## Search over share of Se replaced by S for a target density of Sb2Se3 (Pnma)

Target: a density of 6.02 g/cm³ (tolerance 0.06 g/cm³) for Sb2Se3 (Pnma), to be reached by adjusting the share of Se replaced by S. Method PBE+D3(BJ), code VASP. The available settings are 0, 33.3, 66.7, 91.7 and 100 %, and runs at any other setting are not possible.

The first run, at 100 %, gives 4.82 g/cm³. The value from the first run, taken at a range limit, is under the target. The search continues on the one open side with 91.7 %, which gives 4.93 g/cm³.

The last two results, joined by a straight line, reach the target at about 9.5 %. At 0 %, the nearest available setting, the result is 6.06 g/cm³. This is within the tolerance, and the search ends after three runs.